The aim was a strain normal to the plane of 1.88 % for ZrSi2O6 (C222), within 0.30 %, by varying the biaxial strain in the (001) plane. Calculations used rigid-ion Morse in LAMMPS 22 Jul 2025. Only -2.4, -1.2, +1.2 and +2.4 % are available as settings for the runs.

At -2.4 %, the result is 3.37 %. The current result is too high. Because a crystal that is stretched in a plane usually gets thinner across it, the search moved to -1.2 %, which gave 1.71 %. The result is close enough to 1.88 %, so no further runs were needed. An interpolation between the runs places exactly 1.88 % at about -1.32 %.